# Finding the biaxial strain in the (0001) plane that gives SiGePbC (P3m1) a wanted mean nearest-neighbour distance

We want to find the biaxial strain in the (0001) plane at which the mean nearest-neighbour distance of SiGePbC (P3m1) reaches 2.2002 Å, within 0.0020 Å. To answer this, we run calculations with PET-OMAD-S in UPET. Our runs are limited to the settings -3.6, -2.4, -1.2 and 0 %.

The search starts at -3.6 %, where the result is 2.1869 Å. The current value is too low, and stretching a crystal usually moves its atoms apart. The next setting is therefore -1.2 %. It returns 2.2049 Å. Because one result at -3.6 % and one at -1.2 % enclose the target, we place the next run at -2.4 %, between them, which gives 2.1957 Å. Settings -2.4 % and -1.2 % sit next to each other, and their results enclose 2.2002 Å. Neither one is close enough, so the search ends without a match. The nearest result comes from -2.4 % (2.1957 Å). Interpolating linearly between them gives about -1.8 %.